## Biaxial strain in the (001) plane required for a specified minimum direct gap in MgIr2O4 (spinel)

For MgIr2O4 (spinel), the biaxial strain in the (001) plane is varied until the minimum direct gap equals 1.010 eV within 0.007 eV. Each run is a PBEsol calculation in VASP. Calculations can be carried out for 0, +1, +2 and +3 % only, and at no other setting.

At 0 %, the first result is 1.025 eV. Result of the first run, made at an extreme setting: too high. This leaves settings on one side only. +1 % is run next and gives 1.008 eV. The target of 1.010 eV is met within tolerance, and the search stops here. For reference, interpolating between runs gives about +0.88 % for exactly 1.010 eV.